Target: a density of 4.624 g/cm³, within 0.070 g/cm³. The candidates are 13 crystals of space group R3m that contain arsenic. We run PET-MAD-S 1.6+D3(BJ) calculations in UPET, one crystal after another.

Known values of mean atomic mass for the candidates:

```
candidate	mean atomic mass (u)
Al3Ga4As7	63.16
GaIn6As7	91.65
Al4SbAs3	56.81
AlGaSbAs	73.35
Al2Ga5As5P2	59.94
Sn2AsP	85.83
BiAsTeSe2	113.89
Ga8As5P3	64.08
Al8As5P3	42.71
AlBAs2	46.91
SbAsTe2S	96.79
In8As5P3	86.63
In5As2P3	81.69
```

The choice is guided by earlier results for crystals of space group R3m that contain arsenic. They show that a higher mean atomic mass mostly comes with a higher density. Candidate 1 is Ga8As5P3. It gives 4.958 g/cm³. Above target. The next choice is Al2Ga5As5P2, with a lower mean atomic mass of 59.94 u. Its result is 4.576 g/cm³. Result: Al2Ga5As5P2 gives 4.576 g/cm³, which meets the target.